Here we have 8 crystals of space group P6_3/mmc, and we want the one whose density is 6.9 g/cm³, within 0.2 g/cm³. We'll compute density candidate by candidate with LDA in VASP.

The table below gives the mean atomic mass for all candidates, known in advance.

```
candidate,mean atomic mass (u)
Cr2AlC,36
Na2Pt,80
BaO,77
BaSn3,123
Ti3Be,38
SrO,52
Mg,24
CaO,28
```

Here's a helpful pattern: among crystals of space group P6_3/mmc, the mean atomic mass and the density tend to rise together. A higher mean atomic mass mostly means a higher density.

First up is Ti3Be: 4.6 g/cm³. Too low. Next is Na2Pt, whose mean atomic mass is higher at 80 u, and it gives 6.9 g/cm³. So the search stops here: this crystal is the one, found after two runs.